At what strain along [100] under uniaxial stress does Ta3VO10 (Pm) reach a transverse strain of 0.399 %, within 0.040 %? Calculations with PBE in VASP can answer that, as follows. The set of settings is fixed at -2, -1, +1 and +2 %, and runs outside that set are not possible.

At +1 % the result is -0.194 %. Here it helps to recall that a crystal that is stretched in one direction usually shrinks across it. The value is currently too low, so the next run uses -1 % and gives 0.218 %. Drawing a straight line through the last two points puts the target near -1.9 %. I used -2 %, the closest available setting, and got 0.385 %. This result is close enough to 0.399 %, and the search ends after three runs.